## Formation energy among crystals of space group P4mm

Task: among 10 crystals of space group P4mm, find one with a formation energy of −0.33 eV/atom, within 0.02 eV/atom. Each candidate is calculated in turn with r2SCAN in the unnamed code. Each candidate's mean atomic mass is known in advance. It is given below.

```
candidate,mean atomic mass (u)
TaAl3Ru2,77
TiTaW2,149
Sr2Cu2SeSF2,56
TiTaAlRh,90
SrZn2AsP,65
PtRhMo2,122
NbAlPtRu,104
SrHg2AsP,119
TaW2Mo,161
SrCd2AsP,84
```

We choose by mean atomic mass. For crystals of space group P4mm, a higher mean atomic mass has mostly gone with a higher formation energy.

Start with TiTaW2. The result is 0.00 eV/atom. The value is too high. A lower mean atomic mass should help, so we try PtRhMo2 (122 u). It gives −0.17 eV/atom. Above the target. The next candidate, SrHg2AsP, has a lower mean atomic mass of 119 u. It gives −0.33 eV/atom. So this is the crystal we wanted. It meets −0.33 eV/atom.